# Finding the share of Ga replaced by Al that gives ScGa3O6 (Cm) a chosen density

The question is at which share of Ga replaced by Al the density of ScGa3O6 (Cm) reaches 5.29 g/cm³. A tolerance of 0.08 g/cm³ is allowed. Calculations with MACE-MPA-0 in MACE answer it. We can run the calculation at 0, 33.3, 66.7 and 100 %, and at no other setting.

A run at 66.7 % comes first. It returns 4.31 g/cm³. Too low. A single run cannot show the direction. The next run is at 100 %. It yields 3.72 g/cm³. Draw a straight line through the last two points. It meets the target near 11 %. At 0 %, the closest setting, we get 5.31 g/cm³. The result is close enough to 5.29 g/cm³. No further run is needed.